### Finding the share of Al replaced by Ga that gives Al2O3 (C2/m) a target density

You vary the share of Al replaced by Ga for Al2O3 (C2/m) until its density comes to 5.65 g/cm³ within 0.10 g/cm³. The calculations run in MACE 0.3.16 with MACE-MPA-0. Only the settings 0, 25, 50, 75 and 100 % are available for runs.

A first calculation at 25 % gives 4.13 g/cm³. That is too low, and one run does not show which way to go, so the second run uses 50 %. It gives 4.73 g/cm³. From a linear estimate, the target lies at about 88 %. You run the nearest setting, 100 %, which gives 5.70 g/cm³. That meets the target within the tolerance. The search ends here, after three runs.